For NbRuO4 (Cmmm), I want to know at which biaxial strain in the (001) plane the density equals 6.058 g/cm³ to within 0.020 g/cm³. I run MACE 0.3.16 with MACE-MPA-0 at a series of settings to find out. For this question I am limited to the settings -2.4, -1.2, 0, +1.2 and +2.4 %, and I cannot place runs between them.

At 0 % I get 6.120 g/cm³.
The value so far was too high. Since stretching a crystal usually lowers its density, I moved to +2.4 %, on the side this points to, and obtained 5.973 g/cm³.
The linear estimate from the last two runs is about +1.0 %. At +1.2 %, the nearest setting I can use, the result is 6.045 g/cm³.
This meets the target within the tolerance, so I concluded the search after three runs.